**Screening crystals that contain nitrogen for a particular band gap**

The task is to find, among 14 crystals that contain nitrogen, one whose band gap equals 3.634 eV to within 0.100 eV. Candidates are calculated one after another with PBE+D2, using ABINIT. Before these calculations, the structures were relaxed with a different method, PBEsol. The mean atomic mass is already known for each candidate and is listed in the following table.

| candidate | structure | mean atomic mass (u) |
|---|---|---|
| AlBN2 | R3m | 16.5 |
| Ge2SiN4 | spinel | 32.8 |
| Si2GeN4 | Imma | 26.4 |
| MgZnSi2N4 | Pc | 25.2 |
| MgZn3Si4N8 | P1 | 27.8 |
| CaMg2CdI2N2 | Cmm2 | 60.4 |
| Ge3N4 | I-43d | 39.1 |
| Si3N4 | Fd-3m | 20.0 |
| Mg3ZnSi4N8 | P1 | 22.7 |
| Si3N4 | I-43d | 20.0 |
| Mg3CdI2N2 | Cmm2 | 58.4 |
| Si3Ge3N8 | C2 | 29.6 |
| Ge3N4 | Fd-3m | 39.1 |
| ScAl2N3 | P3m1 | 23.5 |

In crystals that contain nitrogen, as earlier calculations show, a higher mean atomic mass mostly coincides with a smaller band gap. The search takes this tendency as its guide. For Mg3CdI2N2, the first crystal examined, the result is 1.004 eV. Since the value is too low, the next candidate should have a lower mean atomic mass. Mg3ZnSi4N8, with 22.7 u, gives 3.784 eV. The target should lie near a mean atomic mass of 24.6 u, by a straight line through the last two results. MgZnSi2N4 has 25.2 u, the nearest value left. The calculation gives 3.575 eV. This crystal fulfils the requirement, and no further candidates need to be examined.